At what strain along [0001] under uniaxial stress does the static permittivity of Ca2HN (P-3m1) come to 16.83, within 0.07? To find out, calculations were run with PBEsol in Quantum ESPRESSO 7.5. Calculations are available only at the settings -3, -2, -1 and 0 %.

At -2 %, the first calculation yields 16.32. A second point is needed, as the value is too low but one run cannot show which way to go. At 0 %, the result is 17.40.

From the last two runs, a linear estimate puts the target at roughly -1.1 %. At -1 %, the nearest setting available, the result is 16.79. This is close enough to the target of 16.83, and the search stops.